## Biaxial strain in the (001) plane required for a chosen minimum direct gap in Al3In2As5 (C2)

Using GPAW 26.7.0 at the HSE06@PBE level, we searched for the biaxial strain in the (001) plane giving Al3In2As5 (C2) a minimum direct gap of 1.326 eV, within 0.020 eV. Before the calculations, the structures were relaxed using PBE. Only -2, -1, 0, +1 and +2 % can be used as settings for the runs.

Starting at 0 %, we obtain 1.476 eV.

The value is above the target. With only one point the direction is unclear, so a second run at -2 % was made, giving 1.560 eV.

Wrong direction: the other side, at +1 %, yields 1.339 eV.

That falls within the tolerance, which ends the search after three runs.